The target was an electronic permittivity of 9.20, within 0.20, among 11 crystals of two elements. Calculations used r2SCAN+D3(BJ)-ATM in the unnamed code, one candidate at a time. Values of band gap for all candidates were available from earlier calculations and are tabulated below.

```
candidate    structure  band gap (eV)
NaH          rock salt           4.45
WS2           P6_3/mmc           1.17
Si3N4             P31c           5.35
BaC2              C2/m           2.41
GaP        zinc blende           1.83
BP         zinc blende           1.40
GaSe            P6_3mc           1.49
SnS2          P4_2/nmc           1.41
Nb2O5             C2/m           2.72
AlP        zinc blende           1.91
BAs        zinc blende           1.37
```

The choice of candidates followed a trend seen in earlier results for crystals of two elements: where the band gap was larger, the electronic permittivity was mostly lower.

The first candidate was SnS2, with a calculated electronic permittivity of 5.71. Since the value fell short of the target, WS2 was chosen for its smaller band gap of 1.17 eV. Its result was 10.59. Above target, so the search moved to a larger band gap: BP (1.40 eV) gave 8.74. The result lay below the target. The next candidate, BAs, had a smaller band gap (1.37 eV) and gave 9.28. This was the crystal sought, and the search for 9.20 ended after four runs.